The minimum direct gap of BP (zinc blende) as a function of strain along [001] under uniaxial stress

Using SCAN0 in VASP 6.6.1, we look for the strain along [001] under uniaxial stress at which BP (zinc blende) reaches a minimum direct gap of 5.008 eV, allowing a deviation of 0.010 eV. Runs exist for -2.4, -1.6, -0.8 and 0 % and for no other settings, so the question has to be answered on this grid.

The first run, at 0 %, gives 5.287 eV. Since the first run, made at the end of the range, gave a value that was too high, every setting that could lower it lies on the same side. We take −0.8 % next and find 5.191 eV.

A linear estimate based on the last two runs places the target at roughly −2.32 %. At −2.4 %, the closest setting we can use, the result is 5.002 eV. With this value inside the tolerance, the search is complete after three runs.